Among 12 films that contain vanadium, we look for one with a density of states near the Fermi level of 0.857 states/eV per atom, to within 0.030 states/eV per atom. Calculations use PBE in VASP 6.6.1, one candidate per run. The candidates and their mean nearest-neighbour distance, as found in earlier calculations, are these:

| candidate | crystal structure | film | mean nearest-neighbour distance (Å) |
|---|---|---|---|
| TiVBC(110) | – | 8 Å, Ti at the surface | 2.09 |
| VAlBi(0001) | P3_112 | 4.8 Å | 2.56 |
| VNi2(001) | Immm | 11.4 Å | 2.51 |
| V3Ga(010) | Cmmm | 4.2 Å | 2.43 |
| TaVC(11-20) | P3m1 | 6.1 Å | 2.03 |
| TaV(100) | Cmmm | 9.7 Å | 2.63 |
| NbVC2(110) | P4/mmm | 6.5 Å | 2.10 |
| Ta2VC3(110) | – | 10 Å, V at the surface | 2.12 |
| TiVO4(010) | Cmmm | 9.9 Å | 1.89 |
| VP(10-10) | NiAs type | 13.6 Å | 2.36 |
| TaVN2(11-20) | P-6m2 | 5.7 Å | 2.01 |
| VWCN(11-20) | R3m | 7.6 Å | 1.95 |

The choice is guided by earlier results for films that contain vanadium, where a larger mean nearest-neighbour distance mostly went along with a higher density of states near the Fermi level.

First up is TaVN2(11-20), which gives 0.746 states/eV per atom.

That's too low, so next is a crystal with a larger mean nearest-neighbour distance: NbVC2(110), at 2.10 Å. It gives 0.645 states/eV per atom.

Contrary to the rule of thumb, NbVC2(110) takes us further from the target. The mean nearest-neighbour distance is clearly not the only factor, and we continue. Because the result is too low, VP(10-10) is calculated next. Its mean nearest-neighbour distance of 2.36 Å is larger, and it yields 0.864 states/eV per atom.

This crystal meets the target, and the search ends after three runs.